# Effective electron mass as a selection criterion for crystals of three elements

The task is to find, among 8 crystals of three elements, one with an effective electron mass of 0.25 mₑ ± 0.03 mₑ. The candidates are calculated one after another with PBE+D3(BJ) in ABINIT 10.8.3. Structural relaxation preceded the calculations and was done with PBEsol. Earlier calculations give the following values of band gap for the candidates.

```
candidate  structure  band gap (eV)
Cd4TeS3        P-43m           0.74
LaClO         P4/nmm           4.04
SnSiO4          P6_3           3.07
MgCd2Se3       I-4m2           1.19
LaIO          P4/nmm           3.27
MgCd2Te3       I-4m2           1.27
SiGeO4          P6_3           4.38
MgGeN2          P3m1           0.33
```

The choice is guided by a trend seen in earlier results for crystals of three elements: where the band gap is larger, the effective electron mass is mostly larger.

The first candidate is Cd4TeS3. Its effective electron mass comes out as 0.10 mₑ. Since the value falls short of the target, we turn to a crystal with a larger band gap, MgCd2Te3 (1.27 eV). Its result is 0.11 mₑ. The value is too low. Moving to a larger band gap, we calculate SnSiO4, whose band gap is 3.07 eV, and obtain 0.59 mₑ. In all, three runs were made, with 0.25 mₑ as the aim. The results and the guiding rule narrow the band gap of the wanted crystal to the range from 1.27 eV to 3.07 eV. No candidate still untried lies in this range, so the search closes without a match. The best result was MgCd2Te3's, at 0.11 mₑ.